We calculate the maximum zone-centre phonon frequency without LO shift of 14 crystals of space group R3m one by one with r2SCAN in the unnamed code until one lands within 20.0 cm⁻¹ of 334.4 cm⁻¹.

Below, the table shows the mean atomic mass already available for all candidates.

```
candidate,mean atomic mass (u)
Ga5Sb4As,91
Zn2Cd2TeS3,72
Cd2AsCl,84
Al2Ga3As5,64
AlGa3As2P2,56
AlCuSeS,50
Al3GaInN5,34
In5AsP3N,76
CdZnS2,60
Ga7Sb6As,92
Sc3GaInN5,39
GeC,42
TaGeC2,69
Ga2In5P7,66
```

Earlier results show a trend within crystals of space group R3m. A higher mean atomic mass mostly comes with a lower maximum zone-centre phonon frequency without LO shift, which points to the next candidate.

We start with Ga2In5P7, which gives 369.6 cm⁻¹. That is too high, so the next candidate has a higher mean atomic mass: TaGeC2, at 69 u. It gives 635.3 cm⁻¹. The result for TaGeC2 moves away from the target, against the rule of thumb, so mean atomic mass is not the only factor. The search continues. To bring the value down, we pick a crystal with a higher mean atomic mass, Ga7Sb6As at 92 u. It gives 251.2 cm⁻¹. A linear estimate places the target at about 87 u in mean atomic mass, so we run Cd2AsCl, whose mean atomic mass of 84 u is nearest. The result is 210.7 cm⁻¹. Cd2AsCl breaks the rule of thumb and moves the value away from the target. Other factors besides mean atomic mass clearly matter, so the search proceeds. To raise the value, we pick a crystal with a lower mean atomic mass, Zn2Cd2TeS3 at 72 u. It gives 330.8 cm⁻¹. The result lies within the tolerance, so this is the crystal we look for, found after five runs.